# Finding a suitable minimum direct gap among crystals of two elements

We have 10 crystals of two elements and want one with a minimum direct gap of 1.80 eV, within 0.06 eV. The minimum direct gap is calculated for one candidate at a time, with PBEsol+SOC using VASP. The crystal structures were relaxed beforehand with r2SCAN, a different method from the one used for these values. The following table lists the candidates together with their mean atomic mass, which is already known.

```
candidate    structure  mean atomic mass (u)
AlN           wurtzite                    20
GaS               Pnnm                    51
AlAs       zinc blende                    51
TiO2          fluorite                    27
SiGe4            I-4m2                    64
InP        zinc blende                    73
LaN           wurtzite                    76
InS               Pnnm                    73
AlS               Pnnm                    30
InP           P4_2/mnm                    73
```

Since earlier results for crystals of two elements show that a higher mean atomic mass mostly goes with a smaller minimum direct gap, we can use the mean atomic mass to guide the choice. The first candidate is LaN, with a minimum direct gap of 1.48 eV. Below the target: a lower mean atomic mass is needed, and InS, at 73 u, gives 1.68 eV. That is too low, so the next candidate should have a lower mean atomic mass: SiGe4, at 64 u. It gives 0.20 eV. Here the result for SiGe4 went the wrong way, against what the rule of thumb suggests. The mean atomic mass is therefore not all that counts. We continue with the search. As the value falls short of the target, a crystal with a lower mean atomic mass is chosen next. This is AlS, at 30 u, and the result is 1.80 eV. That is close enough to 1.80 eV, and the search ends with this crystal.